Target: an effective electron mass of 0.572 mₑ, within 0.030 mₑ, among 11 crystals that contain oxygen. Candidates are calculated sequentially with RPBE+U in VASP 6.6.1. Before these calculations, all structures had been relaxed with PBE. The candidates and their band gap, as found in earlier calculations, are as follows.

| candidate | band gap (eV) |
|---|---|
| Sr2ZrTiO6 (P4/mcc) | 2.9 |
| Na3VO4 (I-42m) | 4.3 |
| ZnSnO2 (P3m1) | 0.6 |
| GdScO3 (P3m1) | 3.6 |
| Zn3Al2GaTl3O12 (Cm) | 0.9 |
| Na3BiO4 (I-42m) | 1.6 |
| LaGd3O6 (P3m1) | 3.9 |
| Zn3AlGa2Tl3O12 (Cm) | 0.8 |
| Na3PO4 (I-42m) | 4.1 |
| Gd2O3 (P-3m1) | 3.9 |
| Sc2O3 (P-3m1) | 3.5 |

In earlier results for crystals that contain oxygen, crystals whose band gap is larger mostly have an effective electron mass that is larger as well. This trend steers the search.

First, LaGd3O6 is calculated, giving 0.937 mₑ. The result lies above the target. We therefore move to a smaller band gap and try Sr2ZrTiO6 (2.9 eV), which gives 0.807 mₑ. A straight line through the last two results puts the target at a band gap of about 1.1 eV. Of the remaining candidates, Zn3Al2GaTl3O12 comes closest (0.9 eV), and it gives 0.198 mₑ. As the value falls short of the target, a crystal with a larger band gap is chosen next. This is Na3BiO4, at 1.6 eV, and the result is 0.570 mₑ. As this falls within the tolerance, the search ends with this crystal after four runs.